## Selecting by work function from a set of films that contain tin

We look for a crystal with a work function of 4.54 eV, give or take 0.04 eV, among 8 films that contain tin. The calculations use PBEsol in SIESTA and are done for one candidate at a time. Earlier calculations give the mean nearest-neighbour distance of each candidate, listed in the table below.

\begin{tabular}{lrrr}
\hline
candidate & crystal structure & film & mean nearest-neighbour distance (Å) \\
\hline
LiAg2Sn(110) & Heusler & 4.6 Å & 2.79 \\
Cu3Sn(100) & Pmmn & 6.4 Å & 2.60 \\
Hf5Ga4Sn6(0001) & – & 13 Å, Ga at the surface & 2.86 \\
AuSn4(001) & Ccce & 6.7 Å & 2.72 \\
Pt2SiSn(100) & Pmn2\_1 & 7.2 Å & 2.45 \\
Li3ZnSn(11-20) & R3m & 4.6 Å & 2.67 \\
GeSn(10-10) & NiAs type & 10.0 Å & 2.82 \\
Ge3Sn3Br2(10-10) & – & 11 Å, H-capped, Br at the surface & 2.51 \\
\hline
\end{tabular}

Among films that contain tin, a larger mean nearest-neighbour distance mostly goes with a smaller work function, according to earlier results. This helps us choose the next candidate.

For the first candidate, Hf5Ga4Sn6(0001), we obtain a work function of 3.58 eV.

The value falls short, which points to a crystal with a smaller mean nearest-neighbour distance. For Li3ZnSn(11-20) (mean nearest-neighbour distance 2.67 Å) the calculation yields 3.21 eV.

The result for Li3ZnSn(11-20) moved away from the target, against the rule of thumb. So the mean nearest-neighbour distance is not all that counts, and we continue. We are below the target, so we move to Pt2SiSn(100), with a smaller mean nearest-neighbour distance of 2.45 Å. Its result is 4.55 eV.

That matches the target of 4.54 eV, and the search is complete.